# Picking one of the crystals of space group Cm that contain nitrogen by its band gap

Our task is to find a crystal. It should have a band gap of 2.44 eV, within 0.10 eV. The candidates are 13 crystals of space group Cm that contain nitrogen, and we calculate them one by one with PW91 in SIESTA 5.4.2. All structures had been relaxed in advance. That relaxation used PBE, a different method. Here are the candidates with their mean atomic mass. These values are known in advance.

| candidate | mean atomic mass (u) |
|---|---|
| SiGeSnN4 | 39 |
| Zr2HfTiN4 | 58 |
| ScAl2GaIn2N6 | 40 |
| Al3GaIn4N8 | 45 |
| ScGa3In2N6 | 47 |
| ScAlGa2In2N6 | 44 |
| YAlGaN3 | 38 |
| ScAl3In2N6 | 37 |
| Si3Ge2SnN8 | 33 |
| TaNbCN | 75 |
| Al2B3N5 | 16 |
| TaNbN2 | 75 |
| SiGe2Sn3N8 | 46 |

The mean atomic mass is a good guide here. For crystals of space group Cm that contain nitrogen, earlier results show that a higher mean atomic mass mostly means a smaller band gap. We choose candidates with this in mind. Let us begin with TaNbCN. Its band gap is 0.00 eV. The result is below what we want. We turn to Si3Ge2SnN8, which has a lower mean atomic mass of 33 u. Its calculation gives 1.67 eV. This falls short of the target. Next we look for a lower mean atomic mass. We take Al2B3N5, whose mean atomic mass is 16 u. It yields 2.52 eV. The target is reached with Al2B3N5. Its calculated value is 2.52 eV. We used three runs in total.